Determination of the share of Mg replaced by Be that yields a target volume per atom in Mg2C (antifluorite)

At which share of Mg replaced by Be does the volume per atom of Mg2C (antifluorite) attain 6.60 Å³, within a tolerance of 0.30 Å³? This question is addressed by PBEsol calculations in the unnamed plane-wave code. The available runs are restricted to settings of 0, 25, 50, 87.5 and 100 %.

At 50 %, the first result is 9.88 Å³. The value lies above the target. To establish the direction of change, a second run at 87.5 % is made, giving 7.50 Å³. The result approached the target without attaining it, and the next setting, 100 %, lies further on. It returns 6.67 Å³. This value lies within the tolerance, and the search therefore ends after three runs.